Here 15 crystals of space group I-42m are screened for a band gap of 3.312 eV, within 0.100 eV. The band gap of each candidate is computed separately with LAK in VASP. Each crystal structure had first been relaxed using r2SCAN. The table below gives the known mean atomic mass for every candidate.

| candidate | mean atomic mass (u) |
|---|---|
| GaInAg2S4 | 66.1 |
| Ag3AsS4 | 65.8 |
| Re3P | 147.4 |
| GaIn3S4 | 67.8 |
| KLaRu2O6 | 47.6 |
| SrZrAl2O6 | 32.9 |
| CdAu2SnTe4 | 141.9 |
| RbV2SbO6 | 40.5 |
| CdAu2SiTe4 | 130.6 |
| CdAu2GeTe4 | 136.2 |
| Na3AsS4 | 34.0 |
| HfAl2PbO6 | 53.6 |
| KNb2BiO6 | 53.0 |
| SrAl2SnO6 | 35.6 |
| AlGaAg2S4 | 55.1 |

Earlier results for crystals of space group I-42m point to a relation between mean atomic mass and band gap. A higher mean atomic mass mostly comes with a smaller band gap. The search is guided by this relation.

The first calculation is for KNb2BiO6. It yields a band gap of 0.000 eV. Since the result is too low, SrZrAl2O6 is chosen next for its lower mean atomic mass of 32.9 u. It yields 3.317 eV. The target was 3.312 eV, and this result lies within the tolerance. This crystal is therefore the one that was sought.